This entry searches 9 crystals of space group Ibam that contain oxygen for a lattice parameter c of 6.631 Å. A deviation of 0.040 Å is accepted. Each candidate is calculated in turn with MACE-MPA-0 in MACE. The candidates and their known mean atomic masses are listed below.

| candidate | mean atomic mass (u) |
|---|---|
| ZnGeO3 | 37.2 |
| LiAg3O2 | 60.4 |
| ZnSiO3 | 28.3 |
| Sr2I2O | 89.0 |
| Ba2I2O | 108.9 |
| CuAg3O2 | 69.9 |
| ZnSnO3 | 46.4 |
| Na3LiO2 | 18.0 |
| Na2ZnO2 | 28.7 |

Among crystals of space group Ibam that contain oxygen, a higher mean atomic mass mostly goes with a larger lattice parameter c. This rule comes from earlier results. It is used to pick the next candidate.

1. First, ZnSnO3 is calculated. It gives 5.976 Å.
2. The result falls short. Next comes CuAg3O2, with a higher mean atomic mass of 69.9 u. The calculation gives 5.992 Å.
3. The target is higher. Hence Ba2I2O is tried, whose mean atomic mass is higher at 108.9 u. Its value is 6.940 Å.
4. If the last two results are joined by a straight line, the target corresponds to a mean atomic mass of roughly 96.2 u. Among those not yet calculated, Sr2I2O (89.0 u) is nearest, and the result is 6.619 Å.

This crystal is the one that was looked for.